The aim was to identify, among 13 films that contain aluminium, a crystal whose ionisation energy equals 5.881 eV to within 0.100 eV. Calculations at the HSE06@PBE level were run with GPAW for one candidate at a time. Prior to these calculations, the structures were relaxed with PBE. From earlier calculations, the following values of band gap are available for the candidates.

| candidate | crystal structure | film | band gap (eV) |
|---|---|---|---|
| AlGaO3(100) | C2/m | 10.4 Å | 4.128 |
| AlGaSe3(010) | Cc | 6.8 Å | 2.304 |
| LiAlO2(11-20) | R-3m | 4.2 Å | 4.127 |
| Al3GaAs3P(010) | Cm | 6.0 Å | 0.996 |
| AlN(110) | zinc blende | 10.9 Å | 3.791 |
| GaAlAs2(11-20) | R3m | 6.1 Å | 0.931 |
| Al2GaP3(11-20) | P3m1 | 3.9 Å | 2.934 |
| Al2InP2N(010) | – | 12 Å, N at the surface | 1.071 |
| AlGa4P5(010) | Imm2 | 9.7 Å | 1.661 |
| Al3AsP2(010) | Imm2 | 11.8 Å | 1.767 |
| Al2AsP(11-20) | P3m1 | 6.0 Å | 1.792 |
| Al2O3(0001) | R-3c | 10.9 Å | 6.370 |
| AlGa2SbP2(010) | – | 12 Å, Sb at the surface | 0.746 |

In earlier results for films that contain aluminium, candidates with a larger band gap mostly showed a higher ionisation energy as well. The search is directed accordingly. The calculations began with Al2GaP3(11-20), whose ionisation energy came out as 6.383 eV. A result above the target was obtained, so Al2AsP(11-20) was selected, having a smaller band gap of 1.792 eV. The calculation gave 5.996 eV. A linear estimate from the last two results indicated a band gap of about 1.453 eV. The nearest remaining candidate, AlGa4P5(010) (1.661 eV), yielded 5.901 eV. This crystal is therefore the one that was sought, and the search is ended.